Which of these 10 crystals of two elements has a density of 4.2 g/cm³, within 0.2 g/cm³? I calculated the density one candidate at a time with RPBE+D3 in VASP.

Known mean atomic mass for all candidates:

```json
[
  {"candidate": "CaCl2", "structure": "rutile", "mean atomic mass (u)": 37.0},
  {"candidate": "ErBi", "structure": "rock salt", "mean atomic mass (u)": 188.1},
  {"candidate": "CdO", "structure": "rock salt", "mean atomic mass (u)": 64.2},
  {"candidate": "TaS2", "structure": "P6_3/mmc", "mean atomic mass (u)": 81.7},
  {"candidate": "NiO", "structure": "rock salt", "mean atomic mass (u)": 37.3},
  {"candidate": "WO3", "structure": "P4/nmm", "mean atomic mass (u)": 58.0},
  {"candidate": "CrBr2", "structure": "C2/m", "mean atomic mass (u)": 70.6},
  {"candidate": "TlBi2", "structure": "P6/mmm", "mean atomic mass (u)": 207.4},
  {"candidate": "TiO2", "structure": "P4_2/mnm", "mean atomic mass (u)": 26.6},
  {"candidate": "MnSn2", "structure": "I4/mcm", "mean atomic mass (u)": 97.5}
]
```

For crystals of two elements, previous results show the density is mostly higher where the mean atomic mass is higher. We use this to pick the next candidate. Candidate 1 is NiO, with a density of 6.5 g/cm³. That's too high, so next is a crystal with a lower mean atomic mass: TiO2, at 26.6 u. It gives 4.1 g/cm³. So this crystal is the one, and no further candidates need checking.